We search for the strain along [111] under uniaxial stress that brings the band gap of CaRh2O4 (spinel) to 2.81 eV. The tolerance is 0.01 eV. All runs use HSE06@PBE in GPAW. The crystal structures were relaxed beforehand with PBE. We can run at 0, +1.5, +3 and +4.5 %. No other settings are possible.

First run: at +1.5 %, the value is 2.84 eV. This lies above the target. A second run at 0 % should show which way to go. It yields 2.87 eV. The last two runs, joined by a straight line, hit the target near +3.0 %. The closest available setting is +3 %, which gives 2.81 eV. The tolerance is met, so the search ends. It took three runs in total.